Which of 11 crystals of space group I4mm has an elastic constant C44 of 23 GPa, within 4 GPa? We calculate the elastic constant C44 for one candidate at a time with r2SCAN in the unnamed code.

The volume per atom of every candidate is known from earlier calculations. The table lists them.

```
candidate     volume per atom (Å³)
Ca4BiSbO                    26.098
TiAlCu                      14.273
LaGa3Rh                     19.754
Ta2V2Si4As3P                14.937
BaSr2CaSb2O                 31.349
Ti2V2Si4As3P                14.715
Ca4BiAsO                    24.841
Ti2NbC2N                    10.345
TiAlIr                      14.861
BaCa3Sb2O                   28.567
Ca4BiPO                     24.388
```

Earlier results for crystals of space group I4mm link the two properties: a larger volume per atom usually means a lower elastic constant C44. We use this to choose. First comes Ti2NbC2N, with a result of 191 GPa. That is too high. So we take a crystal with a larger volume per atom: BaSr2CaSb2O, at 31.349 Å³. It gives 21 GPa. That matches the target of 23 GPa. The search ends here.